The task is to find the biaxial strain in the (11-20) plane at which the mean nearest-neighbour distance of Mg2TeS (P3m1) reaches 2.540 Å, to within 0.002 Å. Calculations with PBEsol in VASP are used to answer it. Runs are limited to -2, -1, 0, +1 and +2 %, and no intermediate settings are available.

The initial run was made at 0 % and gave 2.532 Å. With the current result too low, the search moves to +1 %, because stretching a crystal usually moves its atoms apart. The new value is 2.540 Å. That lies within tolerance, and no further runs are needed.